The task is to find, among 8 point defects in crystals that contain carbon, a crystal whose change in volume per atom is 2.01 % within 0.09 %. I run PBE in the unnamed plane-wave code for one candidate after another.

For each candidate, the distance to the site's neighbours is known from earlier work, and I collect the values in the following table.

| candidate | crystal structure | defect | mean distance to neighbours (Å) |
|---|---|---|---|
| SiC | P6_3mc | 3.12% B | 1.96 |
| ZrHfCN | R3m | Ti-doped, cell of 28 atoms | 2.26 |
| Ta3AlC2 | P6_3/mmc | N-doped, cell of 48 atoms | 2.22 |
| Si3GeSn2C4 | P3m1 | N-doped, cell of 40 atoms | 2.14 |
| Zr6CN3 | R3 | S-doped, cell of 30 atoms | 2.48 |
| Hf6C5 | C2/m | 6.67% Cl | 2.50 |
| Si2GeC | P6_3mc | B-doped, cell of 32 atoms | 2.06 |
| NbMo2CN2 | P3m1 | F-doped, cell of 24 atoms | 2.33 |

For point defects in crystals that contain carbon, a larger distance to the site's neighbours has mostly gone with a larger change in volume per atom in earlier results, and this guides my choice.

1. The first candidate is B-doped Si2GeC, and its change in volume per atom comes out as 0.64 %.
2. Too low. The next candidate should have a larger distance to the site's neighbours, so I pick Ti-doped ZrHfCN (2.26 Å), which gives −1.15 %.
3. With Ti-doped ZrHfCN I am further from the target than before, against the rule of thumb. Distance to the site's neighbours is not all that matters here, and I keep searching. I need a higher value, so I go to a crystal with a larger distance to the site's neighbours. For Hf6C5 with 6.67% Cl, with 2.50 Å, I get 2.00 %.

It matches the target of 2.01 % within the tolerance, so this is the crystal I was looking for.